We sought the biaxial strain in the (110) plane at which ZrSiO4 (I4_1/amd) had a mean nearest-neighbour distance of 1.7387 Å, within 0.0009 Å, and answered the question with vdW-DF-C09 in SIESTA. Calculations could be performed at 0, +1.5, +3 and +4.5 %, and at these settings alone.

A first run was made at 0 %. It gave 1.7213 Å. The current result was too low. As stretching a crystal usually moves its atoms apart, the setting was moved to +1.5 %, where the value came out at 1.7273 Å. A straight line through the two most recent runs met the target at roughly +4.3 %. Since +4.5 % was the nearest available setting, it was taken next. It gave 1.7390 Å. It fell within the tolerance, so the search stopped at this point.